What pressure puts the volume per atom of RbLaCuO3 (Imm2) at 15.60 Å³? Within 0.06 Å³ is good enough. We try settings one by one with PW91 in SIESTA. We can't pick any setting we like. We can run at 0, 2, 4, 6 and 8 GPa, and only there.

We start at 4 GPa. That gives 15.32 Å³.

So far the value is too low. We know that pressure lowers the volume per atom. So the next setting is 2 GPa. It gives 15.64 Å³. Close enough to 15.60 Å³. We can stop.